Among 12 crystals that contain magnesium, we look for one with an effective electron mass within 0.010 mₑ of 0.201 mₑ. Calculations with PBEsol in Quantum ESPRESSO are run for one candidate at a time. Before these calculations, the structures had been relaxed with PBE.

The table below lists the minimum direct gap of every candidate, taken from earlier calculations.

| candidate | minimum direct gap (eV) |
|---|---|
| MgZn5Cd2S8 (P3m1) | 1.5 |
| Mg4HfN4 (P-43m) | 2.6 |
| CaMgAsI (Pmm2) | 1.3 |
| MgZn2SeS2 (P3m1) | 1.6 |
| MgZnSe2 (P-4m2) | 1.6 |
| MgZn5Cd2Se8 (P3m1) | 0.7 |
| MgCO3 (R-3c) | 5.6 |
| MgZnSeS (P3m1) | 1.5 |
| MgSi2SnO7 (C2) | 3.2 |
| MgPbTeSe (P3m1) | 1.8 |
| MgZnCdSe3 (P3m1) | 0.8 |
| MgZn2TeS2 (Imm2) | 1.1 |

In crystals that contain magnesium, as earlier results show, the effective electron mass is mostly larger where the minimum direct gap is larger. This points to which candidate to take. The first candidate is MgCO3, with an effective electron mass of 1.140 mₑ. Since the value is too high, we choose CaMgAsI, whose minimum direct gap is smaller, at 1.3 eV. Its result is 0.199 mₑ. This crystal meets the target of 0.201 mₑ within the tolerance, so it is the one we wanted.